## Searching crystals that contain cadmium for a given band gap

A crystal is sought among 12 crystals that contain cadmium whose band gap lies within 0.070 eV of 4.617 eV. The candidates are calculated in turn with HSE06@PBE, run in GPAW 26.7.0. The structures used here come from an earlier relaxation with r2SCAN. The mean atomic mass of each candidate is already known and listed below.

| candidate | structure | mean atomic mass (u) |
|---|---|---|
| CdPbTe2 | P3m1 | 144 |
| InCdBr3 | Pnma | 93 |
| In2CdS4 | I-4 | 67 |
| CdCO3 | R-3c | 34 |
| MgZnCd2O4 | Amm2 | 47 |
| MgZn3Cd2O6 | Cm | 45 |
| CdP2 | I4_122 | 58 |
| Cd3Te2Se | Cm | 112 |
| Cd3HgSe2S2 | Pmm2 | 95 |
| Cd6Te5Se | Cm | 116 |
| Mg2Cd2HgTe2Se3 | P1 | 97 |
| ZnCd4SeS4 | Cm | 72 |

For crystals that contain cadmium, earlier results suggest that a higher mean atomic mass usually comes with a smaller band gap, so the choice follows that trend.

The first candidate is Cd3Te2Se. Its band gap comes out as 1.037 eV.

Since the value falls short of the target, we turn to a crystal with a lower mean atomic mass, CdCO3 (34 u). Its result is 4.613 eV.

The search ends here after two runs: this crystal meets the target.